The search determines the pressure at which the mean nearest-neighbour distance of In4Te2SeS (Fmm2) reaches 2.795 Å to within 0.003 Å, using PBEsol calculations in Quantum ESPRESSO. The computed data cover only the settings 0, 1, 2 and 4 GPa.

At 1 GPa the result is 2.807 Å. The result is too high, and because pressure usually brings the atoms closer together, the correction points toward 4 GPa. The run there gives 2.775 Å.

A straight line through the last two runs reaches the target at about 2.1 GPa, and the nearest available setting, 2 GPa, gives 2.795 Å. This meets the target within the tolerance and concludes the search.